# A crystal with a prescribed volume per atom from among crystals of space group P1 that contain sulfur

Which of 9 crystals of space group P1 that contain sulfur reaches a volume per atom of 26.32 Å³, within 0.50 Å³? To answer this, I computed the volume per atom of one candidate at a time with r2SCAN in VASP 6.6.1. The mean atomic mass of each candidate is already known and is listed in the table below.

| candidate | mean atomic mass (u) |
|---|---|
| GeSnSeS3 | 61.1 |
| ZrSnTeS3 | 72.3 |
| ZrHfSe2S2 | 82.0 |
| Cd12TeSeS10 | 78.2 |
| TiGe2S2O4 | 35.7 |
| CdAg2HgAs2S6 | 72.6 |
| Al2Cu2TeSeS2 | 56.5 |
| Li4Mg2Sn2SeS7 | 38.6 |
| Li4SiGeS6 | 26.7 |

Among crystals of space group P1 that contain sulfur, a higher mean atomic mass has in earlier calculations mostly gone together with a larger volume per atom, and I relied on this to choose the next candidate. The search opened with Al2Cu2TeSeS2, which yielded 21.21 Å³. That is too low. Moving to a higher mean atomic mass, I calculated Cd12TeSeS10, whose mean atomic mass is 78.2 u, and found 26.46 Å³. With this result inside the tolerance, I identified this crystal as the one sought.